The question here is which of 8 crystals of space group Pmmm has a density of 13.0 g/cm³, within 0.3 g/cm³. The density is calculated with PBEsol in SIESTA, one candidate at a time.

The following table lists the known mean atomic mass of each candidate.

| candidate | mean atomic mass (u) |
|---|---|
| Ti3VSi2Ge2 | 49.5 |
| Ni3Au | 93.3 |
| Zr2HfSiO8 | 43.1 |
| Ti3NbSi2Ge2 | 54.7 |
| Ba2ScCu3O7 | 47.9 |
| NiPdPtRu | 115.3 |
| Cu3Pt | 96.4 |
| Ti3TaSi2Ge2 | 65.7 |

We rely on a trend seen in earlier results for crystals of space group Pmmm. Those with a higher mean atomic mass mostly have a higher density.

The first candidate is Ti3NbSi2Ge2, whose density comes out at 5.9 g/cm³.

Since the value falls short of the target, NiPdPtRu was taken next because of its higher mean atomic mass of 115.3 u. The result is 14.3 g/cm³.

Since the result exceeds the target, the next choice is Cu3Pt, whose mean atomic mass of 96.4 u is lower. It yields 13.0 g/cm³.

This crystal meets the target of 13.0 g/cm³, and the search stops after three runs.